## Screening of crystals of space group P3m1 by longitudinal speed of sound

Of 14 crystals of space group P3m1, the one whose longitudinal speed of sound equals 7.143 km/s to within 0.100 km/s is to be identified. Calculations are done singly, with MACE-MPA-0 using MACE.

The mean atomic mass is already known for every candidate and is listed below.

```
candidate,mean atomic mass (u)
TaMo7N8,60
ZrNbN,66
Ga3SbAs2,80
InNi2CuSb,84
NiRu2SiGe2,72
HfVC,80
GdLuO3,76
Al2Ga4SbAs5,69
TiAl2Mo3C2,52
Mg3HgSe2S2,62
InNiAuSn,122
NbCrWN3,62
Zn3Te2Se,88
ZnCoTe2,95
```

Previous results for crystals of space group P3m1 point to an opposing tendency, namely that a higher mean atomic mass mostly accompanies a lower longitudinal speed of sound. This informs the choice.

1. The search began with InNiAuSn. Its longitudinal speed of sound came out as 3.520 km/s.
2. Too low. Following the rule of thumb, GdLuO3 was chosen next for its lower mean atomic mass of 76 u, and it gave 4.642 km/s.
3. As the value is too low, the search moved to a lower mean atomic mass, choosing TiAl2Mo3C2 (52 u). The calculation gave 7.099 km/s.

The result matches the target of 7.143 km/s, so this is the crystal that was looked for. The search took three runs.